### Finding the biaxial strain in the (0001) plane that gives Se (P3_221) its target in-plane stress

Goal: find the biaxial strain in the (0001) plane at which the in-plane stress of Se (P3_221) reaches -0.370 GPa, within 0.060 GPa. We run PBE+D3(BJ) calculations in VASP 6.6.1. The only settings we can calculate are -2, -1, +1 and +2 %.

The run at +2 % gives 0.537 GPa. We know that more stretching needs more tensile stress. With the value too high, the next setting is -1 %, and it returns -0.331 GPa. The value is close enough to -0.370 GPa, so the search closes after two runs.